Searching crystals that contain platinum for a given mean nearest-neighbour distance

Among 15 crystals that contain platinum, we seek a mean nearest-neighbour distance of 2.54 Å, allowing a deviation of 0.01 Å. Calculations with PBEsol in Quantum ESPRESSO 7.5 proceed one candidate at a time.

Each candidate comes with a known mean atomic mass, listed here.

```
candidate    structure  mean atomic mass (u)
PtRh              R-3m                149.00
NiPt2Re         P4/mmm                158.77
NiPtGe        P6_3/mmc                108.80
PdPt              R-3m                150.75
LiPt           WC type                101.01
Fe2CoPt5        P4/mmm                143.25
Pt5B4         P6_3/mmc                113.18
TiCoPtRu          Pmmm                100.74
Pd5PtSi3          Amm2                 90.16
ZnPtAs2            R3m                102.58
Li4Pt            Im-3m                 44.57
ZrAu7Pt           Imm2                185.01
MnFeCoPt          Pmmm                 91.20
Fe2CoCu3Pt2       Pmm2                 93.93
ZnPt             P2_13                130.23
```

Within crystals that contain platinum, a crystal with a higher mean atomic mass mostly also has a larger mean nearest-neighbour distance, according to earlier results. The choice of the next candidate rests on this. The first candidate is PtRh, and its mean nearest-neighbour distance comes out as 2.72 Å. We are above the target and move to NiPtGe, whose mean atomic mass of 108.80 u is lower. This gives 2.50 Å. A linear estimate from the last two results places the target near a mean atomic mass of 116.11 u. We take Pt5B4, the closest of those left at 113.18 u, and obtain 2.13 Å. Against the rule of thumb, the result for Pt5B4 moves away from the target. The mean atomic mass is thus only part of the picture, and we go on. Since the result falls short of the target, the next candidate has a higher mean atomic mass. We take Fe2CoPt5 (143.25 u) and find 2.67 Å. Drawing a straight line through the two latest results, we expect the target at a mean atomic mass of roughly 136.01 u. ZnPt, with 130.23 u, lies nearest among the rest. It yields 2.54 Å. The result meets the target of 2.54 Å, so this crystal is the one sought.